The question here is which of 13 crystals of space group Pm has a minimum direct gap of 1.7 eV, within 0.1 eV. The minimum direct gap is calculated for one candidate at a time with rev-vdW-DF2 in Quantum ESPRESSO. The following table gives the known mean atomic mass of every candidate.

```
candidate     mean atomic mass (u)
W2Mo2Te5S3                   107.8
Mo4Te7Se                     113.0
WSiAs2O8                      40.8
Sn8Te2Se3S3                   96.1
W4Te7Se                      142.3
Ge6Sn2Se5S3                   72.8
Ge8Te2Se3S3                   73.1
W2SeS3                        90.5
Mg2ZnSn3O6                    47.2
Ge4Te3Se                      94.0
Pb4Bi4Te5Se5                 149.9
Ge4S3O                        50.3
Pb8Te2Se3S3                  140.4
```

For crystals of space group Pm, earlier results indicate that a higher mean atomic mass usually comes with a smaller minimum direct gap. The search uses this as a guide.

A first calculation for Ge4S3O yields 1.4 eV. To bring the value up, the next candidate is WSiAs2O8, whose mean atomic mass is lower at 40.8 u. The result is 2.2 eV. Linear estimation from the last two results gives a mean atomic mass of about 46.7 u. Of the remaining crystals, Mg2ZnSn3O6, at 47.2 u, lies nearest, and it yields 1.7 eV. This meets the target: Mg2ZnSn3O6 gives 1.7 eV, reached after three runs.